A chosen formation energy sought among crystals of space group P2 that contain oxygen

It was to be found which of 12 crystals of space group P2 that contain oxygen reaches a formation energy of -2.559 eV/atom, within 0.050 eV/atom. For this, the candidates were calculated one at a time with r2SCAN, using VASP.

From earlier calculations, the following values of mean nearest-neighbour distance are available for the candidates:

```
candidate   mean nearest-neighbour distance (Å)
ZrHfGe2O8                                 1.907
ScTa2InO8                                 1.961
LaScTaNbO8                                1.973
LuScTa2O8                                 1.963
WSiGeO6                                   1.689
Hf2N2O                                    2.077
Si3SnO8                                   1.778
ScTa2AlO8                                 1.928
SnSiO4                                    1.713
Lu2TaNbO8                                 1.967
ZrHfSi2O8                                 1.808
ZrSiO4                                    1.709
```

Among crystals of space group P2 that contain oxygen, earlier results indicate that the formation energy is mostly lower where the mean nearest-neighbour distance is larger. This served as a guide in the search.

A value of -3.080 eV/atom was obtained for ScTa2InO8, the first candidate. Too low, so the search moved to a smaller mean nearest-neighbour distance, choosing ZrHfSi2O8 at 1.808 Å. It gave -3.177 eV/atom. The result for ZrHfSi2O8 moved away from the target, against the rule of thumb, so the mean nearest-neighbour distance is not all that counts. The search was continued. To bring the result up, WSiGeO6 was taken next, as its mean nearest-neighbour distance of 1.689 Å is smaller. It gave -2.064 eV/atom. A straight line through the last two results puts the target at a mean nearest-neighbour distance of about 1.742 Å. Of the candidates left, SnSiO4 comes nearest (1.713 Å), and it gave -2.235 eV/atom. The last two results, joined by a straight line, reach the target at a mean nearest-neighbour distance of about 1.758 Å. The candidate nearest to this, Si3SnO8 (1.778 Å), gave -2.531 eV/atom. With this value the target of -2.559 eV/atom is reached within the tolerance, and this crystal was taken as the answer after five runs.